For PtSi (Pnma), we look for the thickness of a film with (100) faces that gives a mean nearest-neighbour distance of 2.399 Å (within 0.001 Å). Calculations with PET-OMat-S in UPET will tell us. The answer must come from the settings we can actually run. Those are 5.6, 8.4, 11.2 and 14 Å, and only those.

First try: 5.6 Å. This gives 2.381 Å. The first run sat at the edge of the available settings. Its result was too low, so every remaining candidate lies on one side. We try 11.2 Å and get 2.406 Å.

The runs at 5.6 Å and 11.2 Å sit on either side of the target. A setting between them is next: 8.4 Å. It gives 2.399 Å. This is close enough to the target of 2.399 Å. We stop here.